Calculations with SevenNet-l3i5 in SevenNet were used to establish the biaxial strain in the (001) plane at which MgZn2O3 (I-4m2) attained a mean nearest-neighbour distance of 1.9866 Å, with a tolerance of 0.0009 Å. The grid of settings comprised -2.4, -1.2, 0, +1.2 and +2.4 % only.

At +2.4 %, the initial calculation yielded 2.0051 Å.

The run so far had given a value that was too high. The next setting, +1.2 %, was taken on the side indicated because stretching a crystal usually moves its atoms apart. It yielded 2.0007 Å.

The straight line through the previous two runs crossed the target at about −2.6 %. At −2.4 %, the setting nearest to this, the value was 1.9871 Å.

The result met the target of 1.9866 Å within the tolerance, so no further runs were made.

For reference, the runs were collected in the table below, arranged in the sequence in which they were made.

| strain (%) | mean nearest-neighbour distance (Å) |
|---|---|
| 2.4 | 2.0051 |
| 1.2 | 2.0007 |
| −2.4 | 1.9871 |